### How the pressure changes the mean nearest-neighbour distance of LaLuAl2O6 (P-3m1)

The target is a mean nearest-neighbour distance of 1.9216 Å for LaLuAl2O6 (P-3m1). A deviation of up to 0.0030 Å is acceptable. We change the pressure and calculate with PET-OMat-S in UPET. Keep in mind that only a few settings are available. They are 0, 5, 10, 15 and 20 GPa.

The first run is at 0 GPa. It gives 1.9513 Å.

The current value is too high. Here the physics helps, since pressure usually brings the atoms closer together. The next setting is therefore 10 GPa. It gives 1.9204 Å.

This result is within the tolerance. No more runs are needed.